Setting the pressure to get the target elastic constant C12 for Ag2O (Pn-3m)

I wanted to find the pressure at which Ag2O (Pn-3m) has an elastic constant C12 of 149 GPa (tolerance 3 GPa), so I ran VASP with PBEsol at several settings. Runs are possible only at 0, 3, 6 and 12 GPa.

I started at 0 GPa and got 87 GPa. The value from my first run was too low, and that run had used the last setting available in that direction. That left one side only, so I tried 3 GPa and got 104 GPa. A linear estimate from the two latest runs gives about 10.9 GPa. The nearest available setting is 12 GPa, and there the result was 150 GPa. Close enough to the target, so I stopped here.